## Pressure and the volume per atom of InCu2Ag (F-43m)

Calculations with r2SCAN in VASP show at which pressure the volume per atom of InCu2Ag (F-43m) comes to 15.00 Å³, within 0.04 Å³. The available settings are 0, 2, 4, 6 and 8 GPa. No others can be used.

We start at 0 GPa. The result is 15.49 Å³. A value that is too high calls for a change of setting. Since pressure lowers the volume per atom, the change went toward 2 GPa. This gave 15.24 Å³. By a linear estimate from the last two runs, the target lies near 3.9 GPa. The closest setting is 4 GPa. Its result is 15.00 Å³. The value falls within the tolerance. The search took three runs in all.